Calculations with PBE in the unnamed code determine the pressure at which the shortest interatomic distance of Se (P3_121) comes to 2.479 Å, within 0.002 Å. The accessible settings are limited to 0, 0.9, 2.1, 4.5, 15, 22.5 and 30 GPa.

A first run at 0 GPa yields 2.400 Å. With the first run at an extreme setting giving too low a value, the search can continue on one side only. It continues with 4.5 GPa, which gives 2.453 Å. Moving further in the same direction, a run at 22.5 GPa gives 2.475 Å. The last step fell short in the right direction, so 30 GPa, further on, comes next: 2.480 Å. The target 2.479 Å is met within the tolerance, which ends the search after four runs. Exactly 2.479 Å lies at about 28.500 GPa, by interpolation between runs.